Selecting among crystals of space group P3m1 by their Fermi velocity

The question here is which of 10 crystals of space group P3m1 has a Fermi velocity of 3.555 ×10⁵ m/s to within 0.200 ×10⁵ m/s. We calculate the Fermi velocity candidate by candidate with PBE, using SIESTA. For reference, the table below lists the mean nearest-neighbour distance of each candidate, taken from earlier calculations.

\begin{tabular}{lr}
\hline
candidate & mean nearest-neighbour distance (Å) \\
\hline
CuPtIr & 2.6552 \\
ZnInNiP & 2.3875 \\
AlCoNi & 2.4949 \\
TiNbN & 2.1291 \\
PdPtPbSb & 2.7915 \\
ZnInNiSn & 2.5910 \\
NiAuPdSn & 2.5522 \\
B2SbN & 1.8062 \\
InAg2Au & 2.9447 \\
GaAuSe2 & 2.5365 \\
\hline
\end{tabular}

We are guided by earlier results for crystals of space group P3m1, in which a larger mean nearest-neighbour distance mostly came with a higher Fermi velocity. The search starts with ZnInNiSn, which gives 7.819 ×10⁵ m/s. Since the value is too high, the next candidate should have a smaller mean nearest-neighbour distance. We chose TiNbN, with 2.1291 Å, and found 2.885 ×10⁵ m/s. The value lies below the target, so we move to AlCoNi, whose larger mean nearest-neighbour distance of 2.4949 Å should help. It gives 2.245 ×10⁵ m/s. Contrary to the rule of thumb, AlCoNi takes us further from the target. The mean nearest-neighbour distance evidently does not decide everything, and the search goes on. Since the value is too low, the next candidate should have a larger mean nearest-neighbour distance. We chose NiAuPdSn, with 2.5522 Å, and found 4.681 ×10⁵ m/s. The value lies above the target, so we move to GaAuSe2, whose smaller mean nearest-neighbour distance of 2.5365 Å should help. It gives 3.728 ×10⁵ m/s. This meets the target of 3.555 ×10⁵ m/s within the tolerance, so the search ends with this crystal.